We have 12 crystals that contain mercury, and we want to find one with a Young's modulus of 41.7 GPa, within 1.0 GPa. The Young's modulus is calculated with Stillinger-Weber in LAMMPS, one candidate at a time. For each candidate, the volume per atom is already known from earlier calculations. The table that follows lists them.

```
candidate,volume per atom (Å³)
Hg6Te3SeS2 (Cm),29.64
Hg4TeSe3 (Cm),29.47
Zn4HgSe2S3 (Cm),21.96
ZnHgTeSe (Pmm2),28.01
ZnCd4HgSe5S (P1),26.41
CdHg4Te5 (Imm2),33.75
Hg3Se2S (I-4m2),27.09
Zn2CdHgS4 (R3m),22.23
Zn3Cd4HgTe8 (C2),31.74
ZnHg3Se4 (Cm),26.70
CdHgTeS (Pmm2),29.07
Zn3CdHg4Te8 (Cm),31.60
```

Earlier results for crystals that contain mercury show that those with a larger volume per atom mostly have a lower Young's modulus. We can use this to guide our choice among the candidates.

We begin the search with Zn3Cd4HgTe8. The result is 51.3 GPa. The result is above the target. Moving to a larger volume per atom leads to CdHg4Te5, whose volume per atom is 33.75 Å³. The calculation gives 41.3 GPa. This falls within the tolerance, so the search is complete after two runs, and this crystal is our answer.